**The biaxial strain in the (001) plane at which CuAgS2 (P2_1/c) reaches a target mean nearest-neighbour distance**

Which biaxial strain in the (001) plane gives CuAgS2 (P2_1/c) a mean nearest-neighbour distance of 2.3226 Å, within 0.0005 Å? We address this with PBE calculations in GPAW. Calculations are available only at -2.4, -1.2, 0, +1.2 and +2.4 %.

The first run, at +2.4 %, gives 2.3295 Å. The result to date is too high. The next step follows from the fact that stretching a crystal usually moves its atoms apart. Setting +1.2 % gives 2.3275 Å. A straight line through the last two runs reaches the target near -1.7 %. The nearest available setting is -1.2 %. It gives 2.3227 Å. It matches 2.3226 Å within the tolerance. The search ends after three runs.

The runs described above are collected below in the order performed.

| strain (%) | mean nearest-neighbour distance (Å) |
|---|---|
| 2.4 | 2.3295 |
| 1.2 | 2.3275 |
| -1.2 | 2.3227 |